Question: which of 12 crystals of space group P2/m reaches a formation energy of -1.6037 eV/atom, to within 0.0600 eV/atom? Candidates are run one after another with optB88-vdW in SIESTA.

Earlier calculations have already provided the mean nearest-neighbour distance for all candidates. They are:

| candidate | mean nearest-neighbour distance (Å) |
|---|---|
| TiTaMo2 | 2.72 |
| Pb4TeSeS2 | 3.06 |
| ZrSnS4 | 2.60 |
| W3MoSi8 | 2.62 |
| ScNbS4 | 2.48 |
| Y6ScInN8 | 2.40 |
| Bi2SeS2 | 2.85 |
| Ti3MoSi8 | 2.64 |
| HfSeS | 2.60 |
| HfSnS4 | 2.58 |
| GeSeS | 2.53 |
| SnSeS | 2.70 |

Since earlier results for crystals of space group P2/m show a larger mean nearest-neighbour distance mostly going with a higher formation energy, the search follows that pattern when choosing candidates.

We start with Pb4TeSeS2, which gives -0.6437 eV/atom.

That is too high, so next comes a crystal with a smaller mean nearest-neighbour distance: Bi2SeS2, at 2.85 Å. It gives -0.5693 eV/atom.

That went the wrong way: Bi2SeS2 is further from the target, which shows that the mean nearest-neighbour distance doesn't decide everything. We carry on. Since that is too high, we pick HfSnS4, whose mean nearest-neighbour distance is smaller at 2.58 Å. Its result is -1.2381 eV/atom.

From the last two results, a straight line suggests a mean nearest-neighbour distance of roughly 2.43 Å. We try Y6ScInN8 (2.40 Å), the nearest remaining, and get -1.9470 eV/atom.

A straight line through the last two results puts the target at a mean nearest-neighbour distance of about 2.49 Å. Of the crystals left, ScNbS4 comes nearest (2.48 Å) and gives -1.6099 eV/atom.

So this is the crystal we were looking for.